**Biaxial strain in the (001) plane needed for In3SbAsP (Cm) to reach a target volume per atom**

At which biaxial strain in the (001) plane does the volume per atom of In3SbAsP (Cm) come to 29.38 Å³, within 0.06 Å³? PBE calculations in VASP 6.6.1 were used to find out. Runs were restricted to -3.6, -2.4, -1.2 and 0 %.

The search started at 0 %, which gave 30.63 Å³. It was known that stretching a crystal usually gives it more volume. As the current value was too high, the search moved to -2.4 %, which gave 29.80 Å³.

A linear estimate from the last two results put the target at about -3.6 %. The run was made at -3.6 %, the closest setting, and gave 29.38 Å³. This satisfied the target value, 29.38 Å³, within the tolerance. The search was stopped after three runs.